The target is a density of 4.14 g/cm³ (within 0.03 g/cm³) for SiSn (zinc blende). Calculations with PBE in VASP locate the required share of Sn replaced by Ge. The accessible settings are limited to 0, 25, 50, 75 and 100 %.

At 100 %, the initial calculation yields 3.82 g/cm³.
Starting from the outermost setting produced a result that was too low. This leaves one side of the range, and 75 % is tried next, giving 3.99 g/cm³.
Following a straight line through the latest pair of runs points to roughly 53 %. The calculation at 50 % returns 4.14 g/cm³.
Since this matches the target of 4.14 g/cm³ within the tolerance, no further runs are needed.